For Mo (bcc), we search for the biaxial strain in the (001) plane at which the mean nearest-neighbour distance equals 2.7546 Å within 0.0020 Å. All runs use PBE in CP2K 2026.2. The set of possible settings consists of 0, +0.8, +1.6 and +2.4 % and nothing in between.

At +2.4 %, the first calculation yields 2.7745 Å.

The current result is too high. We use the fact that stretching a crystal usually moves its atoms apart and choose +1.6 % as the next setting. This run gives 2.7642 Å.

The last two runs, joined by a straight line, reach the target near +0.85 %. The run at +0.8 %, the nearest setting, returns 2.7539 Å.

That is close enough to the target 2.7546 Å, and the search ends. It takes three runs in total.